Out of 11 crystals of the CsCl type, I looked for one with a density of 10.18 g/cm³, within 0.30 g/cm³. Each candidate was calculated in turn using r2SCAN in VASP 6.6.1. The following table lists the known mean atomic mass of each candidate.

```
candidate  mean atomic mass (u)
NaCr                         37
MoSb                        109
NiSi                         43
CaTi                         44
CuI                          95
YN                           51
HfMo                        137
GeBr                         76
TiAl                         37
AlRh                         65
PdGe                         90
```

For crystals of the CsCl type, earlier results suggest that a higher mean atomic mass usually goes with a higher density. This trend helped to decide which candidate to try next.

1. I began with YN, which gives 6.45 g/cm³.
2. The result falls short of the target, so PdGe was chosen for its higher mean atomic mass (90 u). It gives 9.57 g/cm³.
3. Based on a straight line through the last two results, the mean atomic mass needed is about 98 u. The closest remaining candidate is CuI (95 u), giving 6.44 g/cm³.
4. The rule of thumb does not work for CuI, whose result moved away from the target. The mean atomic mass is evidently not the whole story, and the search goes on. Since the result is too low, I moved to HfMo, whose mean atomic mass is higher at 137 u, and this gives 12.60 g/cm³.
5. The last two results give a linear estimate of about 120 u for the mean atomic mass. Among those left, MoSb comes nearest at 109 u, and its result is 10.02 g/cm³.

This is within the tolerance, so this crystal is the one that was being looked for.